This section determines the biaxial strain in the (001) plane at which the strain normal to the plane of VPO4 (Cmmm) reaches -1.118 %, within 0.100 %. The answer is obtained from PBEsol calculations in the unnamed code. The available runs are restricted to the settings -2.4, -1.2, +1.2 and +2.4 %.

The search starts at +1.2 %, where the result is -0.795 %.

It is known that a crystal that is stretched in a plane usually gets thinner across it. With the present value too high, the appropriate next setting is +2.4 %, and it gives -1.496 %. The results for +1.2 % and +2.4 % enclose the target of -1.118 %, but both miss it by more than the tolerance, and no other setting lies between them. The best available result is -0.795 %, for +1.2 %. A linear estimate puts the target at about +1.8 %.